### Adjusting biaxial strain in the (0001) plane to reach a specified minimum direct gap in AlAgPt3O8 (R3m)

Target: a minimum direct gap of 1.130 eV (tolerance 0.007 eV) for AlAgPt3O8 (R3m), to be reached by adjusting the biaxial strain in the (0001) plane. Method PBEsol, code VASP. The choice of setting is restricted to -2, -1, 0, +1 and +2 %.

Run 1, at +1 %: 1.109 eV.

Too low. To find the direction, a second run follows at -1 %, giving 1.039 eV.

A straight line through the last two runs reaches the target at about +1.6 %. The nearest available setting is +2 %, which gives 1.127 eV.

This matches the target within tolerance. Three runs in total.